This page follows a search among 10 crystals of four elements for a minimum direct gap of 0.468 eV, within 0.050 eV. Each candidate gets its own rVV10 calculation in VASP. All structures come from a prior relaxation with PBE+D3(BJ). For each candidate we already know the mean atomic mass, as listed below.

| candidate | structure | mean atomic mass (u) |
|---|---|---|
| AlCuI3Br | Cm | 91.9 |
| Mo4Te2Se3S3 | P3m1 | 81.0 |
| Bi5AsTe3Se3 | P3m1 | 145.0 |
| WMo3Se7S | P3m1 | 88.0 |
| BiSb3Te3S3 | R3m | 105.3 |
| W2MoSe2S4 | Cm | 83.3 |
| MgZnH4O4 | C2/m | 15.8 |
| Ag4I2BrCl | I4mm | 100.1 |
| WMo2SeS5 | P3m1 | 68.3 |
| WMoSe2S2 | Cm | 83.6 |

Among crystals of four elements, a higher mean atomic mass mostly goes with a smaller minimum direct gap, according to earlier results. This guides which candidate we try. First comes Bi5AsTe3Se3, with a result of 0.220 eV. Since the value is too low, we try BiSb3Te3S3, which has a lower mean atomic mass (105.3 u). It gives 0.343 eV. A straight line through the last two results puts the target at a mean atomic mass of about 65.0 u. Of the crystals left, WMo2SeS5 comes nearest, with 68.3 u. It gives 1.486 eV. From the last two points, a straight line gave about 101.3 u for the mean atomic mass at the target. Ag4I2BrCl, with 100.1 u, was nearest among those left and gave 0.830 eV. The search ends here without a match. The results so far and the search rule place the wanted crystal at a mean atomic mass between 100.1 u and 105.3 u, but none of the untried candidates falls in that range. The closest result is that of BiSb3Te3S3, at 0.343 eV.